This section describes a search among 9 films with (111) faces that contain iron for a surface energy of 2.631 J/m² (tolerance 0.020 J/m²). Candidates were calculated sequentially with MEAM in LAMMPS. The mean nearest-neighbour distance of each candidate, as known from earlier calculations, is listed in the table below.

| candidate | crystal structure | film | mean nearest-neighbour distance (Å) |
|---|---|---|---|
| Fe3Pt(111) | Cu3Au type | 4.3 Å | 2.53 |
| FePt3(111) | Cu3Au type | 4.5 Å | 2.66 |
| FeCo3(111) | Cu3Au type | 8.0 Å | 2.46 |
| AlFe3(111) | Cu3Au type | 6.2 Å | 2.54 |
| Fe(111) | bcc | 4.1 Å | 2.37 |
| Fe3Pd(111) | Cu3Au type | 6.5 Å | 2.58 |
| FePd3(111) | Cu3Au type | 4.4 Å | 2.67 |
| FeNi3(111) | Cu3Au type | 6.0 Å | 2.48 |
| Fe3Ni(111) | Cu3Au type | 6.2 Å | 2.50 |

The choice of the next candidate draws on earlier results for films with (111) faces that contain iron, in which a larger mean nearest-neighbour distance was mostly accompanied by a lower surface energy.

1. The calculation for FePt3(111), the first candidate, gives 2.096 J/m².
2. Being below the target, this result points to a smaller mean nearest-neighbour distance. FeCo3(111), with 2.46 Å, was therefore calculated next and gives 2.119 J/m².
3. The result is under the target, so we moved to Fe(111), a crystal with a smaller mean nearest-neighbour distance (2.37 Å). Its value is 2.632 J/m².

This crystal meets the requirement, and no further candidates were examined.